At which strain along [110] under uniaxial stress does the mean nearest-neighbour distance of Si2GeC (P-4m2) reach 2.1328 Å, within 0.0006 Å? Calculations with LAK in VASP 6.6.1 answer this. The available runs use -1, 0, +1 and +2 %, and nothing lies in between.

The search begins at 0 %, which gives 2.1291 Å. So far the value is too low. We know that stretching a crystal usually moves its atoms apart. This points to +1 % as the next setting, and it yields 2.1332 Å. This meets the target of 2.1328 Å within the tolerance, after two runs in total. Between the runs, the value would equal 2.1328 Å exactly at about +0.90 %.